### Thickness of a film with (11-20) faces and the mean nearest-neighbour distance of ZnAlPS (R3m)

The thickness of a film with (11-20) faces is sought at which the mean nearest-neighbour distance of ZnAlPS (R3m) comes to 2.300 Å, within 0.001 Å. The mean nearest-neighbour distance is calculated with r2SCAN+D3(BJ)-ATM in the unnamed code. Given: calculations can be carried out at 5.7, 9.6, 13.4 and 17.2 Å and at no intermediate or further setting.

First result, at 9.6 Å, is 2.289 Å. Below the target, with no direction known from a single run. Run 2, at 5.7 Å: 2.277 Å. The step moved away from the target. Reversing, to 17.2 Å, gives 2.300 Å. The result lies within the tolerance around the target 2.300 Å. The search stops after three runs.